Which strain along [110] under uniaxial stress brings the transverse strain of Pd5B (I4/mmm) to 0.447 %, within 0.080 %? PBE calculations in VASP 6.6.1 give the answer. The only available settings are -2.4, -1.2, +1.2 and +2.4 %.

First run at -2.4 %: 0.851 %. A crystal that is stretched in one direction usually shrinks across it. With the current value too high, the next setting is +1.2 %, which yields -0.377 %. A straight line through the last two runs reaches the target at about -1.2 %. The nearest available setting, -1.2 %, gives 0.410 %. That is close enough to the target of 0.447 %, and the search stops after three runs.